We want the thickness of a film with (11-20) faces at which LuZrHf2 (P-6m2) has a work function of 3.148 eV, with a tolerance of 0.008 eV. Each run is a PBEsol calculation in GPAW 26.7.0. For this question, the set of allowed settings is fixed: 4.8, 6.4, 8.1 and 9.7 Å.

The first run, at 6.4 Å, gives 3.187 eV.

The result is too high, and one point does not give a direction. A second run at 9.7 Å gives 3.144 eV. This lies within the tolerance around the target, and the search is complete after two runs.